At which biaxial strain in the (0001) plane does the maximum zone-centre phonon frequency without LO shift of MoTeSe (P-3m1) come to 330.0 cm⁻¹, within 0.6 cm⁻¹? I used PET-OMAD-S+D3(BJ) calculations in UPET 0.3.1 to find out. I can only run the calculation at the following settings: -3.6, -2.4, -1.2 and 0 %.

A first calculation at 0 % gives 325.2 cm⁻¹.

The first run was at an extreme setting and gave a value that was too low. Only settings on one side of it remain, so I continued with -2.4 %, which gives 334.2 cm⁻¹.

Taking the last two runs and joining them by a straight line gives about -1.3 % for the target. Running -1.2 %, the closest available, gives 330.0 cm⁻¹.

The result meets the target of 330.0 cm⁻¹ within the tolerance, so the search ends after three runs.